# Identification among crystals of space group R-3m that contain oxygen of a crystal with a given elastic constant C11

The question addressed here is which of 13 crystals of space group R-3m that contain oxygen reaches an elastic constant C11 of 185.97 GPa, with a tolerance of 9.00 GPa. It is answered by calculating the elastic constant C11 with MACE-MPA-0 in MACE 0.3.16, candidate by candidate. Earlier calculations provide the formation energy for every candidate, as given in the following table.

| candidate | formation energy (eV/atom) |
|---|---|
| HfGeO4 | -2.403 |
| LiAg3O2 | -0.594 |
| YCuO2 | -2.504 |
| Mg2ZnCdO4 | -2.031 |
| NbSiO4 | -2.076 |
| Ca3Zn2O5 | -2.396 |
| Sc4CuAg3O8 | -2.418 |
| ScGaCu2O4 | -1.967 |
| AuSbO2 | -0.739 |
| LiTiO2 | -2.739 |
| SrPd4O8 | -0.929 |
| Mg2ScAl3O8 | -3.165 |
| CuScO2 | -2.509 |

In earlier results for crystals of space group R-3m that contain oxygen, those with a higher formation energy have, for the most part, a lower elastic constant C11. The selection of candidates takes this into account.

The first candidate is SrPd4O8, whose elastic constant C11 comes out as 118.68 GPa. With the value too low, ScGaCu2O4 is chosen next for its lower formation energy of -1.967 eV/atom. The calculation returns 185.22 GPa. With this result inside the tolerance, the crystal sought has been found after two runs.